### Formation energy of Na5ReO6 (C2/m) as a function of share of Na replaced by Li

The share of Na replaced by Li at which the formation energy of Na5ReO6 (C2/m) reaches −1.9521 eV/atom, within 0.0100 eV/atom, is sought by calculations with PBEsol in VASP. Runs are possible only at the following settings: 0, 40, 80 and 100 %.

A first run is made at 100 % and gives −2.0297 eV/atom.

40 % was chosen next and gave −1.8388 eV/atom. It was selected because the first run, made at an extreme setting, gave a value that was too low, which leaves only the settings on one side.

A straight line through the last two runs reaches the target at about 76 %. The nearest available setting, 80 %, gives −1.9537 eV/atom.

The target of −1.9521 eV/atom is met at 80 %, with −1.9537 eV/atom, after three runs.